# Candidates from crystals of space group Cmmm with a required formation energy

Among 14 crystals of space group Cmmm, one with a formation energy of -0.6064 eV/atom (tolerance 0.1000 eV/atom) is sought. Candidates are calculated one after the other with PBEsol in VASP 6.6.1.

Known values of the mean atomic mass for the candidates are collected in this table.

| candidate | mean atomic mass (u) |
|---|---|
| ZrNbNi4Si4 | 53.12 |
| Al3CoRu2 | 57.00 |
| Al3NiRu2 | 56.96 |
| TaMn | 117.94 |
| TiAlW4 | 135.03 |
| MgCd3O4 | 53.19 |
| ZrTi2C | 49.74 |
| YNbO4 | 40.97 |
| FeW | 119.84 |
| GaInN2 | 53.14 |
| HfW7N8 | 98.59 |
| Li2AgF6 | 26.19 |
| Mg7ZnO8 | 22.72 |
| HgPt3O6 | 88.18 |

For crystals of space group Cmmm, previous results indicate that the formation energy is mostly higher where the mean atomic mass is higher. This trend is used to choose candidates.

The search begins with FeW. Its calculated formation energy is 0.1356 eV/atom. That is above the target, so we choose HgPt3O6, whose mean atomic mass of 88.18 u is lower. It gives -0.6025 eV/atom. This crystal therefore meets the requirement, which completes the search.